# Finding the biaxial strain in the (0001) plane that gives Cd5HgSe4S2 (P3m1) a specified mean nearest-neighbour distance

This problem asks for the biaxial strain in the (0001) plane that brings the mean nearest-neighbour distance of Cd5HgSe4S2 (P3m1) to 2.6372 Å, within 0.0010 Å. Each run is a PBE calculation in VASP 6.6.1. Only the settings 0, +0.8, +1.6 and +2.4 % are available for the runs.

At 0 %, the first calculation yields 2.6294 Å. With the value too low, the choice of the next setting follows from physics: stretching a crystal usually moves its atoms apart. The run at +0.8 % gives 2.6369 Å. The target is thus met within the tolerance, and the search concludes after two runs.